This section records a search for the biaxial strain in the (001) plane that brings the in-plane stress of HgCdSe2 (P-4m2) to -0.386 GPa, with a tolerance of 0.040 GPa. All runs use r2SCAN in VASP. Calculations are available only at the following settings: -1, -0.5, +0.5 and +1 %.

The first run, at +0.5 %, gives 0.196 GPa. It is known that more stretching needs more tensile stress. With the current value too high, the next run therefore uses -1 % and returns -0.409 GPa. This is within the tolerance, and the search ends after two runs.